**Tuning the volume per atom of Cr6InSi (Pm-3) through the biaxial strain in the (001) plane**

For Cr6InSi (Pm-3), the biaxial strain in the (001) plane is varied until the volume per atom reaches 12.81 Å³ within 0.03 Å³, with each run calculated by r2SCAN in VASP. The choice is limited to -2, -1, 0, +1 and +2 %, because runs were possible only at these settings.

We start at 0 %, which gives 12.48 Å³. Up to this point the value was too low. It is known that stretching a crystal usually gives it more volume, so the search moved to +2 % and obtained 12.82 Å³. The difference from the target is within the tolerance, and the search was complete after two runs. Exactly 12.81 Å³ would lie at about +1.94 %, based on interpolation between the runs.